So, for VAl3 (I4/mmm), we're looking for the share of Al replaced by Zn where the density comes out at 7.27 g/cm³, within 0.20 g/cm³. Each run is a MACE-MPA-0 calculation in MACE. The runs available to us cover 0, 16.7, 50, 83.3 and 100 %, and nothing in between.

At 0 %, the first calculation comes out at 3.85 g/cm³. Because the first run used an extreme setting and undershot, every remaining candidate lies on the same side. Next up is 16.7 %, and it comes out at 4.40 g/cm³. The last step helped, but only partly, so we push on to 83.3 % and get 6.52 g/cm³. Right direction, but not far enough yet. Next is 100 %, further along, with 7.25 g/cm³. So we are within the tolerance of the target and can stop here.